For LiAgS (Cmcm), we seek the biaxial strain in the (010) plane at which the density comes to 4.725 g/cm³ within 0.010 g/cm³, using PBE+D3(BJ) calculations in VASP. Calculations are available only at -2, -1, 0, +1 and +2 %, so the answer must be chosen from these settings.

The first run, at 0 %, gives 4.624 g/cm³. The value so far is too low. Since stretching a crystal usually lowers its density, the next run uses −1 %, which gives 4.686 g/cm³. A straight line through the two latest results gives about −1.6 % for the target. The nearest available setting, −2 %, yields 4.749 g/cm³. The search ends without a match. Neighbouring settings −2 % and −1 % give results on either side of 4.725 g/cm³, neither within the tolerance. Of the two, −2 % comes closest with 4.749 g/cm³. Interpolating linearly between them gives about −1.6 % for the target.